Which share of Al replaced by In brings the density of AlCuO2 (R-3m) to 5.386 g/cm³, give or take 0.100 g/cm³? The calculations below, done with PET-OMAD-S in UPET, settle it. Settings other than 0, 33.3, 66.7 and 100 % could not be run, so only those values are covered.

The first run, at 100 %, gives 6.396 g/cm³.
With the first run at the end of the range already too high, the search could only move one way. Running 33.3 % gave 5.699 g/cm³.
The last two results, joined by a straight line, hit the target at roughly 3 %. So next is 0 %, giving 5.127 g/cm³.
Since 0 % and 33.3 % are adjacent settings and their results straddle 5.386 g/cm³ without either landing within tolerance, there is nothing more to try. The nearest is 0 %, giving 5.127 g/cm³. Drawing a straight line between the two gives about 15 %.

All runs in one place, in the order they were done:

```
share replaced (%)  density (g/cm³)
100                           6.396
33.3                          5.699
0                             5.127
```